Target: a density of 5.03 g/cm³ (tolerance 0.03 g/cm³) for BaSrSeO (P4/mmm), to be reached by adjusting the pressure. Method PBE, code ABINIT. The choice of setting is restricted to 0, 2, 4 and 6 GPa.

Starting at 0 GPa gives 4.77 g/cm³. The search moves to 4 GPa, because the value is too low and pressure raises the density. At 4 GPa the result is 5.13 g/cm³. From the last two runs, a linear estimate gives roughly 2.9 GPa. The closest setting that can be used is 2 GPa. It yields 4.97 g/cm³. The target, 5.03 g/cm³, lies between the results for 2 GPa and 4 GPa, which are adjacent settings. Both miss the tolerance. Closest: 2 GPa (4.97 g/cm³). A straight line between the two points gives about 2.8 GPa.